**Finding the biaxial strain in the (110) plane that gives BaO2 (I4/mmm) a chosen in-plane stress**

The question here is at which biaxial strain in the (110) plane the in-plane stress of BaO2 (I4/mmm) reaches 2.9 GPa, within 0.3 GPa. We answer it with MACE-MPA-0 calculations in MACE. The settings we can run are -2, -1, +1 and +2 %, and those are the only ones available to us.

First we try -2 %. The result is -3.9 GPa. Here the physics tells us where to go: more stretching needs more tensile stress. Our value is too low, so we step to -1 % and get -1.8 GPa. The linear estimate from the last two runs is about +1.2 %. We take +1 %, the nearest setting we have, which gives 1.5 GPa. If we draw a straight line through the last two points, it hits the target near +1.8 %. So we run at +2 %, the closest available setting, and get 2.9 GPa. That is within the tolerance, and the search stops after four runs.